Which of 11 crystals that contain yttrium has an effective electron mass of 0.8 mₑ, within 0.1 mₑ? We calculate the effective electron mass one candidate at a time with r2SCAN in VASP. The table below lists the minimum direct gap for every candidate, taken from earlier calculations.

<table>
<tr><th>candidate</th><th>structure</th><th>minimum direct gap (eV)</th></tr>
<tr><td>YSc2InN4</td><td>P4mm</td><td>0.8</td></tr>
<tr><td>YSc2AlN4</td><td>R-3m</td><td>1.7</td></tr>
<tr><td>YSc2AlInN5</td><td>Imm2</td><td>1.4</td></tr>
<tr><td>YScSi2O7</td><td>C2</td><td>5.5</td></tr>
<tr><td>YAsO3</td><td>R3m</td><td>4.8</td></tr>
<tr><td>YGaN2</td><td>C2/m</td><td>2.2</td></tr>
<tr><td>Y2Sc3AlN6</td><td>Cm</td><td>0.9</td></tr>
<tr><td>YInTeSe</td><td>Ima2</td><td>0.8</td></tr>
<tr><td>Y2GaIn3N6</td><td>Cm</td><td>1.4</td></tr>
<tr><td>Y2ScInN4</td><td>Cm</td><td>1.7</td></tr>
<tr><td>YAlO3</td><td>R-3c</td><td>5.7</td></tr>
</table>

For crystals that contain yttrium, earlier results suggest a simple guide: a larger minimum direct gap usually comes with a larger effective electron mass.

Our first calculation is for YSc2InN4, and it gives an effective electron mass of 0.3 mₑ. The value falls short, so we look for a larger minimum direct gap. YGaN2 has 2.2 eV and gives 0.4 mₑ. With the result below the target, the next choice is YAsO3, which has a larger minimum direct gap of 4.8 eV. Its result is 0.9 mₑ. That lies close enough to 0.8 mₑ, so this is the crystal the search was meant to find.